### The density of GeTe (R3m) as a function of share of Ge replaced by Pb

The question is this. At which share of Ge replaced by Pb does the density of GeTe (R3m) reach 7.7 g/cm³, within 0.1 g/cm³? We answer it with calculations using PET-OMAD-S in UPET. Only a fixed set of settings can be run: 0, 25, 50, 75 and 100 %.

We start at 100 %. The result is 8.3 g/cm³. The first setting tried was the outermost one available. The value it produced was too high. Only one direction is left open. The next run uses 75 % and returns 7.7 g/cm³. We are now within the tolerance, and the search is complete.